Searching crystals that contain tantalum for a target elastic constant C11

Which of 9 crystals that contain tantalum has an elastic constant C11 of 348 GPa, within 9 GPa? We calculate the elastic constant C11 for one candidate at a time, with PBEsol in the unnamed code.

Earlier calculations give the formation energy of each candidate. The table lists them.

| candidate | formation energy (eV/atom) |
|---|---|
| Ta3Al5 (P4/mmm) | -0.227 |
| Ta2AgRu (I4/mmm) | 0.073 |
| Ta2BP (R-3m) | -0.689 |
| TiTa2NbGe4 (I-4m2) | -0.161 |
| TaWSi2Ge2 (P4mm) | -0.299 |
| TiTaGe (P-62m) | -0.537 |
| TaPt4 (I4/m) | -0.570 |
| Ta3NbC4 (P4/mmm) | -0.675 |
| Ta2MoN3 (P-6) | -0.966 |

The choice follows a trend seen in earlier results for crystals that contain tantalum. In these crystals, the elastic constant C11 mostly falls as the formation energy rises. A higher formation energy usually means a lower elastic constant C11.

Ta3NbC4 comes first. It gives 612 GPa. To bring the value down, we need a higher formation energy. Ta2AgRu has 0.073 eV/atom and gives 243 GPa. A linear estimate puts the ideal formation energy at about -0.140 eV/atom. Among those left, TiTa2NbGe4 is nearest with -0.161 eV/atom. It gives 370 GPa. The search has not found the crystal it was after. Its formation energy should be between -0.161 eV/atom and 0.073 eV/atom, judging by the results so far and by the rule that steered the search. None of the candidates not yet tried lies there. The nearest result was for TiTa2NbGe4, at 370 GPa.